**Tuning the mean nearest-neighbour distance of Si3Ge (P-4m2) by biaxial strain in the (001) plane**

Which biaxial strain in the (001) plane gives Si3Ge (P-4m2) a mean nearest-neighbour distance of 2.377 Å, within 0.001 Å? Runs with MACE-MPA-0 in MACE settle it. Calculations can be done at -2.4, -1.6, -0.8 and 0 % and at no other setting.

The first run, at 0 %, gives 2.383 Å. The value so far is too high. Since stretching a crystal usually moves its atoms apart, the next setting is -0.8 %. It gives 2.377 Å. That result is close enough to 2.377 Å. The search stops after two runs.